For Mo4Te4Se3S (P3m1), the biaxial strain in the (0001) plane is sought at which the in-plane stress comes to 3.045 GPa, with a tolerance of 0.300 GPa. The runs are LDA calculations performed in CP2K. The available runs are restricted to -1.6, -0.8, +0.8 and +1.6 %, and no intermediate settings can be computed.

The first run, at -1.6 %, gives -3.470 GPa. The current value is too low. It is known that more stretching needs more tensile stress. The search therefore moves to +0.8 %, which yields 1.577 GPa.

The straight line through the two most recent results meets the target at roughly +1.50 %. At +1.6 %, the nearest setting that can be used, the calculation gives 3.019 GPa. With this result inside the tolerance, the search ends.